## Finding a crystal with a given band gap among crystals of four elements

This page records a search among 11 crystals of four elements for a band gap of 0.47 eV, with a tolerance of 0.10 eV. Each candidate is calculated in turn with WC in SIESTA.

Earlier calculations provide the formation energy for every candidate, shown here.

```
candidate           formation energy (eV/atom)
HfTiCN (Pm)                              −1.58
NaSc2AuO4 (C2/m)                         −2.62
HfTiNbN3 (P3m1)                          −1.90
Zr2HfTiO8 (I-4)                          −3.53
Zr2HfTiO8 (C222)                         −3.48
ZnCd4Te4Se (R3m)                         −0.29
TaSiGeC (R3m)                             0.31
RbLiCu2Te2 (P-3m1)                       −0.54
Zn2Cd2Te3Se (Pmm2)                       −0.35
Mg3CdSe2S2 (Pm)                          −1.17
Li3AlGa2S6 (C2/m)                        −1.13
```

In earlier work on crystals of four elements, the band gap has generally been smaller where the formation energy is higher, so we pick candidates with that in mind. A first calculation, for NaSc2AuO4, yields a band gap of 2.40 eV. This is above the target, so we move to a crystal with a higher formation energy, namely RbLiCu2Te2 (−0.54 eV/atom), which gives 0.89 eV. From a straight line through the last two results, the formation energy we want is about 0.04 eV/atom. The nearest remaining candidate is TaSiGeC (0.31 eV/atom), giving 0.00 eV. The last two results, taken on a straight line, reach the target at a formation energy of approximately −0.14 eV/atom. The candidate closest to this value is ZnCd4Te4Se (−0.29 eV/atom), for which the result is 0.47 eV. This is the crystal in question, found after four runs.